Among 14 crystals that contain nitrogen, we seek a crystal whose shear modulus equals 144.25 GPa to within 3.00 GPa. Candidates are calculated one after the other with PET-MAD-S 1.6+D3(BJ), using UPET 0.3.1.

The following table lists the candidates together with their volume per atom, taken from earlier calculations.

```
candidate          volume per atom (Å³)
YAl2Ga4InN8 (Pm)                 12.275
Ga3In2N5 (I-4m2)                 12.831
Y2ScInN4 (C2/m)                  13.147
ScAl2InN4 (R3m)                   9.974
Si3Ge3N8 (R3)                    10.275
Sc4InN5 (C2/m)                   11.416
Y2AlGa2InN6 (P1)                 13.602
Sc5In3N8 (Cmm2)                  11.653
ZnGeN2 (R-3m)                     9.374
YAlGaN3 (Cc)                     12.690
Sc2BiN3 (Immm)                   12.919
ScInN2 (R3m)                     14.931
Y2Sc3In2N7 (Imm2)                12.540
AlBPN (P3m1)                     11.349
```

In earlier results for crystals that contain nitrogen, the volume per atom and the shear modulus mostly move in opposite directions, a larger volume per atom corresponding to a lower shear modulus. This trend directs the search.

The first candidate is Y2ScInN4, whose shear modulus comes out as 109.05 GPa.

Since the value is too low, the search moves to a smaller volume per atom and takes Sc4InN5 (11.416 Å³), which yields 145.81 GPa.

This is the crystal that was looked for, and the search stops here.